Target longitudinal speed of sound in crystals of space group Pm-3m

Which of 10 crystals of space group Pm-3m has a longitudinal speed of sound of 2.7 km/s within 0.1 km/s? Candidates calculated in turn with PBEsol using VASP. Earlier calculations give the following volume per atom for the candidates.

| candidate | volume per atom (Å³) |
|---|---|
| Na4IBr3 | 27.770 |
| Sc3BBi | 19.861 |
| Ca4Te3Se | 29.878 |
| Ca3PbF8 | 14.264 |
| Rb3KBr4 | 39.029 |
| La3AlP | 33.395 |
| YRh3B | 14.287 |
| Cs3LiF4 | 23.989 |
| Sr3CdF8 | 15.230 |
| NaAg3Cl4 | 20.434 |

Among crystals of space group Pm-3m, those with a larger volume per atom have mostly had a lower longitudinal speed of sound in earlier results, so the search uses volume per atom as a guide. Start with Na4IBr3: 3.2 km/s. Too high, so the search moves to a larger volume per atom. La3AlP, with 33.395 Å³, gives 4.4 km/s. Against the heuristic: La3AlP is further from the target. Volume per atom is not all that counts. Continuing. Being too high, the value calls for a larger volume per atom. For Rb3KBr4, with 39.029 Å³, the result is 2.7 km/s. That meets the target of 2.7 km/s, so this crystal is the one looked for. Stopped after three runs.